# Which biaxial strain in the (001) plane brings the volume per atom of BAs (zinc blende) to a set value?

Which biaxial strain in the (001) plane gives BAs (zinc blende) a volume per atom of 13.1 Å³, to within 0.1 Å³? Runs with GFN1-xTB in tblite settle the question. Only the settings -2.4, -1.2, 0, +1.2 and +2.4 % are available for runs.

A first calculation at +2.4 % gives 13.5 Å³.

So far the result is too high. We know that stretching a crystal usually gives it more volume. This tells us which side to search, and the next run uses 0 %, which gives 13.1 Å³.

With this result the search is complete.